Using VASP 6.6.1 with PBEsol, the workflow calculates the transverse speed of sound of 14 crystals of three elements one by one until it finds a value of 3.4 km/s, within 0.1 km/s. The table below gives the mean atomic mass of each candidate, which is available before the search begins.

```
candidate  structure  mean atomic mass (u)
In4Sb3N        P-43m                   105
In2BiSb        P-4m2                   140
ScAlIn2       P4/mmm                    75
Ga2In3P5          C2                    64
HfGeO4          P2/c                    53
GaAlP2         I-42d                    40
InAgSe2         R-3m                    95
YScAg2        P4/mmm                    87
CsRbBr2       P4/mmm                    95
InCuO         P4_322                    65
CsAlF4         I-4m2                    39
Ga2CS           P3m1                    46
ZrSi2N3        P-3m1                    32
Ba4Te3S        Pm-3m                   121
```

Since, among crystals of three elements, the transverse speed of sound has mostly been lower where the mean atomic mass is higher, the workflow takes this into account when choosing the next candidate.

The first calculation, for YScAg2, yields 2.1 km/s. The result falls short of the target, so the search moves to Ga2CS, whose mean atomic mass of 46 u is lower. It gives 3.4 km/s. Since the result lies within the tolerance around the target of 3.4 km/s, this crystal is the one sought, and the search is complete.